The task is to find, among 11 point defects in crystals that contain silicon, a crystal whose substitution energy is 1.57 eV to within 0.10 eV. The substitution energy is computed with PET-OMAD-S+D3(BJ) in UPET 0.3.1, one crystal after another.

Before starting, it helps to collect what earlier calculations tell us about the distance to the site's neighbours of each candidate:

```
candidate  crystal structure                      defect  mean distance to neighbours (Å)
Si7Ge2C3                  Cm  As-doped, cell of 36 atoms                           2.3474
SiGe3O8                 Pmmm  Sb-doped, cell of 48 atoms                           1.9459
SiGeO4               P-42_1m  Ga-doped, cell of 24 atoms                           1.9268
MgSiAs2                I-42d  Te-doped, cell of 32 atoms                           2.6902
GeSiC2                 P-6m2  As-doped, cell of 36 atoms                           2.2398
Si5SnC6                   R3   B-doped, cell of 24 atoms                           1.9945
Ru4Si3Ge                  R3  Ga-doped, cell of 32 atoms                           2.6910
Si7Ge6C                   R3   B-doped, cell of 28 atoms                           2.0748
SiO2                    C2/c  Ge-doped, cell of 36 atoms                           1.7346
SiGe7                 Pmn2_1  Sb-doped, cell of 32 atoms                           2.6083
SiC                   P6_3mc  Al-doped, cell of 48 atoms                           1.9571
```

Earlier results for point defects in crystals that contain silicon show that those with a larger distance to the site's neighbours mostly have a lower substitution energy. We use this to decide which candidate to try next.

Starting with Sb-doped SiGe7, we find a substitution energy of 0.69 eV.

As the value falls short of the target, the next candidate is chosen with a smaller distance to the site's neighbours. This is As-doped GeSiC2 (2.2398 Å), which yields 1.24 eV.

A straight line through the last two results puts the target at a distance to the site's neighbours of about 2.0187 Å. Of the crystals left, B-doped Si5SnC6 comes nearest (1.9945 Å), and it gives 1.31 eV.

With the value too low, the next choice is Sb-doped SiGe3O8, which has a smaller distance to the site's neighbours of 1.9459 Å and gives 2.51 eV.

The value exceeds the target, so Al-doped SiC, with a larger distance to the site's neighbours of 1.9571 Å, comes next and gives 1.60 eV.

This is the crystal that meets the target of 1.57 eV, so the search is complete.